# A search of crystals that contain manganese for a specified maximum atomic spin moment

The task was to identify which of 10 crystals that contain manganese has a maximum atomic spin moment of 4.3 μB within 0.1 μB. The maximum atomic spin moment was computed successively for individual candidates with PBEsol in the unnamed code.

Values of the volume per atom from earlier calculations are collected for all candidates in the following table.

```
candidate   structure  volume per atom (Å³)
Na6MnCl8        Fm-3m                 23.08
MnCo3          P4/mmm                 10.99
Mn2IrGe         F-43m                 12.54
MgMnF6          Fm-3m                 13.55
MnO          P4_2/mmc                 10.79
Mn2PtRuSb2     Pmn2_1                 16.94
TiMnCo4Sn2     P4/mmm                 13.23
MnFe4Ni5         P2/m                 10.72
MnIr3Si4           R3                 12.75
Mn3CoB4            Pm                  7.94
```

The choice of candidates was guided by earlier results for crystals that contain manganese, in which a larger volume per atom mostly goes with a larger maximum atomic spin moment.

The search started with MnIr3Si4, whose maximum atomic spin moment comes out as 1.6 μB.

To raise the result, we selected a crystal with a larger volume per atom: Na6MnCl8, at 23.08 Å³. Its calculation yields 4.3 μB.

As this value matches the target within the tolerance, the search ends with this crystal, after two runs in total.